For Si3Ge (P3m1), the biaxial strain in the (0001) plane is sought at which the elastic constant C13 equals 42.9 GPa to within 0.7 GPa. The calculations use PBEsol in Quantum ESPRESSO. Calculations are possible at -3, -2, -1 and 0 % and at no other settings.

The initial run at 0 % gives a value of 33.2 GPa.

Since the first run was made at an extreme setting and returned a value that was too low, the search can continue in one direction only. The next run used −2 % and gave 42.6 GPa. The result lies within the tolerance of the target value, so the search is complete after two runs.